### The biaxial strain in the (001) plane at which NbBi (I4_1md) reaches the wanted maximum zone-centre phonon frequency without LO shift

The question was at which biaxial strain in the (001) plane the maximum zone-centre phonon frequency without LO shift of NbBi (I4_1md) reaches 213.9 cm⁻¹, to within 1.0 cm⁻¹. I've tried to answer it with PET-MAD-S 1.6 calculations in UPET. We can run at -1.6, -0.8, 0, +0.8 and +1.6 %, but not at anything in between or beyond those.

I started at 0 %, which gave 224.3 cm⁻¹. Since the result is above the target and one run says nothing about the direction, I ran a second calculation at -0.8 %, which came to 229.1 cm⁻¹. Going by a straight line through the two most recent runs, the target should lie near +1.73 %. I used the nearest available setting, +1.6 %, which gave 213.6 cm⁻¹. That falls within the tolerance, so no further runs were needed.